**Target density of BaS (rock salt) and the corresponding share of S replaced by Te**

This memo sets out a search for the share of S replaced by Te giving BaS (rock salt) a density of 4.86 g/cm³ within 0.04 g/cm³, using PBEsol calculations in VASP 6.6.1. Runs are limited to 0, 25, 50, 75 and 100 %, and no intermediate settings are available.

We began at 0 %, which gives 4.43 g/cm³.

Starting from an extreme setting produced a value that is too low, so every remaining candidate lies on the opposite side. Running 50 % next yields 4.85 g/cm³. This meets the target of 4.86 g/cm³ within tolerance. The search is complete after two runs.